Question: at which biaxial strain in the (0001) plane does the volume per atom of WMoN2 (P-3m1) reach 10.55 Å³, within 0.02 Å³? We answer this with PET-OMat-S calculations in UPET 0.3.1. Runs can be done at 0, +1, +2 and +3 % and nowhere else. Any answer has to come from one of these settings.

At 0 %, the first calculation gives 10.12 Å³. The last result is too low. The relevant physics is that stretching a crystal usually gives it more volume. +2 % lies on the side this suggests. Its result is 10.41 Å³. A linear estimate from the last two points puts the target near +3.0 %. We run +3 %, the closest setting. It gives 10.55 Å³. The result falls within the tolerance. The search is done, with three runs in total.